**Worked example: tuning the band gap of ZrHfSeS3O2 (single layer) through the biaxial strain in its plane**

Problem: at which biaxial strain in its plane does the band gap of ZrHfSeS3O2 (single layer) reach 0.9 eV, within 0.1 eV? We answer this with PBE calculations in GPAW. Calculations are available only at the following settings: -2, -1, 0, +1 and +2 %.

A first calculation at 0 % returns 1.3 eV.

Because the result is too high and one run gives no direction, we add a run at +1 %, which yields 1.4 eV.

Reversing direction to −1 % gives 1.1 eV.

Drawing a straight line through the last two points gives an estimate of about −2.3 %. We run the nearest setting, −2 %, and get 0.9 eV.

That value lies close enough to the target of 0.9 eV, and the search stops after four runs.

Gathered in one place, the runs of this exercise are listed below in the sequence in which they were made.

```
strain (%)  band gap (eV)
0                     1.3
1                     1.4
−1                    1.1
−2                    0.9
```